Reaching a target minimum direct gap in NaPO3 (R-3c) by adjusting the biaxial strain in the (0001) plane

We want to find the biaxial strain in the (0001) plane at which NaPO3 (R-3c) has a minimum direct gap of 3.726 eV, give or take 0.020 eV. To find it, we run LDA calculations in SIESTA. The atomic positions and cell shapes were relaxed in advance, using r2SCAN. The available settings are limited to -3, -1.5, 0, +1.5 and +3 %.

Starting at +1.5 %, the result is 3.599 eV. That is too low, and a single run doesn't tell us which way to go, so a second run is made at 0 %. It gives 3.683 eV. That moved toward the target without reaching it. The next run is further on, at -3 %, and gives 3.837 eV. Drawing a straight line through the last two results, we expect the target near -0.8 %. We take the closest available setting, -1.5 %, and get 3.763 eV. The target of 3.726 eV sits between the results for -1.5 % and 0 %, two neighbouring settings, but neither comes within the tolerance. The search therefore ends with no setting found. The closer result belongs to -1.5 % at 3.763 eV, and a straight line between the two gives about -0.8 % as the point where the target would be met.